Runs with PBEsol in the unnamed code search for the biaxial strain in the (11-20) plane that brings the Fermi velocity of NbB2 (P6/mmm) to 8.382 ×10⁵ m/s, within 0.020 ×10⁵ m/s. At -1, 0, +1 and +2 % a run is possible, and at no other setting.

Starting at 0 % yields 8.239 ×10⁵ m/s. Below target. A second run at +2 % is needed to see the direction, and it gives 7.920 ×10⁵ m/s. The last two results, joined by a straight line, point to about −0.9 %. At −1 %, the closest setting, the value is 8.369 ×10⁵ m/s. Here the search ends, since the result is within the tolerance.